The target is a volume per atom of 22.96 Å³ for Ga2AsP (R3m), with an accepted deviation of 0.03 Å³. The required strain along [0001] under uniaxial stress is found from a series of GFN1-xTB calculations in tblite 0.8.0. Only the settings -1.5, 0, +1.5 and +3 % are available for runs.

A first calculation at 0 % yields 23.16 Å³. So far the result is too high. It is known that stretching a crystal usually gives it more volume. The search is therefore moved to −1.5 %, and 22.97 Å³ is obtained. This is within the tolerance around the target of 22.96 Å³, and the search is ended after two runs.